Screening crystals of the Cu3Au type for a target minimum optical phonon frequency

The target is a minimum optical phonon frequency of 100 cm⁻¹, within 3 cm⁻¹, among 8 crystals of the Cu3Au type. The minimum optical phonon frequency is obtained for one candidate at a time from AM05 calculations in VASP.

The following table lists the mean nearest-neighbour distance of the candidates, taken from earlier calculations.

\begin{tabular}{lr}
\hline
candidate & mean nearest-neighbour distance (Å) \\
\hline
InIr3 & 2.779 \\
Ir3Pb & 2.820 \\
LaPd3 & 2.933 \\
Co3Pt & 2.544 \\
ZrNi3 & 2.611 \\
GaIr3 & 2.707 \\
Al3Co & 2.660 \\
AlIr3 & 2.698 \\
\hline
\end{tabular}

Within crystals of the Cu3Au type, earlier results show a lower minimum optical phonon frequency mostly accompanying a larger mean nearest-neighbour distance, which guides the selection.

Starting with Al3Co, the calculation gives a minimum optical phonon frequency of 158 cm⁻¹. This is too high, so a crystal with a larger mean nearest-neighbour distance is taken next: Ir3Pb, whose mean nearest-neighbour distance is 2.820 Å. It gives 72 cm⁻¹. A straight line through the last two results puts the target at a mean nearest-neighbour distance of about 2.768 Å. Of those left, InIr3 comes nearest (2.779 Å), and it gives 101 cm⁻¹. This crystal is therefore the one sought, and the search ends.